**Pressure needed for a target density of ZnCd2SeS2 (P3m1)**

Task: set the pressure so that the density of ZnCd2SeS2 (P3m1) is 5.008 g/cm³, within 0.020 g/cm³. Method: r2SCAN. Program: VASP. Only the settings 0, 1.5, 3, 4.5 and 6 GPa can be computed.

First run at 0 GPa. Result: 4.893 g/cm³. The value is too low. We know that pressure raises the density. So we move to 1.5 GPa. The result is 5.011 g/cm³. This lies within the tolerance. The search is complete after two runs.